Exercise: which of 13 crystals that contain aluminium has a band gap of 4.7 eV, within 0.1 eV? The band gap is calculated one candidate at a time with PBE in Quantum ESPRESSO. Structural relaxation was carried out separately, with PBEsol, prior to these calculations. The table lists the known mean atomic mass of every candidate.

| candidate | mean atomic mass (u) |
|---|---|
| SrHfAl2O6 (P4/mmm) | 41.6 |
| Al7GaAu4 (R3m) | 87.2 |
| Ti5Al2C3 (R-3m) | 32.9 |
| ZnAl3In (P-1) | 52.2 |
| Al2GaIn3Sb6 (P-4m2) | 99.9 |
| KAlSiO4 (P6_3) | 22.6 |
| YAl4N5 (Immm) | 26.7 |
| Sc3Al2InN6 (C2/m) | 32.3 |
| ZrHfAl4C5 (R3m) | 39.8 |
| Ga3AlAs4 (R3m) | 67.0 |
| AlFe4Pd2Bi (R3m) | 84.0 |
| Al3NiPtIr (P4mm) | 87.8 |
| Sc2AlFeO6 (R-3) | 26.9 |

Among crystals that contain aluminium, a higher mean atomic mass mostly goes with a smaller band gap, according to earlier results. The search uses this rule.

We begin with AlFe4Pd2Bi and obtain 0.0 eV. The result is below target, so a lower mean atomic mass is called for. YAl4N5 has 26.7 u and comes out at 1.6 eV. The result falls short of the target. We therefore choose KAlSiO4, whose mean atomic mass is lower (22.6 u), and obtain 4.7 eV. The search therefore ends with this crystal.